# Finding the pressure that gives VW3Se2S6 (P3m1) a chosen volume per atom

The aim is to find the pressure that gives VW3Se2S6 (P3m1) a volume per atom of 17.307 Å³, to within 0.060 Å³. Runs with r2SCAN+D3(BJ) in the unnamed code settle the question. Runs are available only at the following settings: 0, 1, 2 and 4 GPa.

Starting at 0 GPa, the calculation gives 18.449 Å³.

Going to 2 GPa is the natural next step, because the value is too high and pressure lowers the volume per atom. The run at 2 GPa gives 17.766 Å³.

Drawing a straight line through the last two results puts the target near 3.3 GPa. The closest setting on offer is 4 GPa, and it gives 17.273 Å³.

The result lies within the tolerance, and the search is finished.

Here is the full list of runs, kept in the order in which they were made.

```
pressure (GPa)  volume per atom (Å³)
0                             18.449
2                             17.766
4                             17.273
```